Which of the films with (100) faces has the wanted surface energy

This search covers 10 films with (100) faces. The target is a surface energy of 1.4 J/m², within 0.1 J/m², and each candidate gets its own r2SCAN run in GPAW.

We already have the mean nearest-neighbour distance of every candidate from earlier calculations. The table shows them.

| candidate | crystal structure | film | mean nearest-neighbour distance (Å) |
|---|---|---|---|
| HfVSi(100) | P4/nmm | 9.1 Å | 2.57 |
| AlIn2As3(100) | I-4m2 | 10.5 Å | 2.54 |
| GaSb(100) | I-4m2 | 13.6 Å | 2.80 |
| TaTe4(100) | P4/mcc | 6.6 Å | 2.85 |
| NaAlSi(100) | P4/nmm | 8.2 Å | 2.70 |
| Ti2SiGe(100) | Pmn2_1 | 3.7 Å | 2.53 |
| BaCdAsF(100) | P4/nmm | 8.8 Å | 2.62 |
| GaRu2P(100) | P2_1 | 14.1 Å | 2.32 |
| Al2BAsP2(100) | Imm2 | 3.7 Å | 2.06 |
| HfO2(100) | P4_2/nmc | 8.9 Å | 2.05 |

We use a trend from earlier results for films with (100) faces: where the mean nearest-neighbour distance is larger, the surface energy is mostly lower.

The search begins with GaRu2P(100). The result is 2.1 J/m². The value is above the target. We move to a larger mean nearest-neighbour distance and try AlIn2As3(100) (2.54 Å), which gives 0.7 J/m². The value is below the target. We move to a smaller mean nearest-neighbour distance and try Ti2SiGe(100) (2.53 Å), which gives 1.8 J/m². The search ends without a match. The results so far and the search rule point to a mean nearest-neighbour distance between 2.53 Å and 2.54 Å. No untried candidate lies in that range. The closest result was for Ti2SiGe(100), at 1.8 J/m².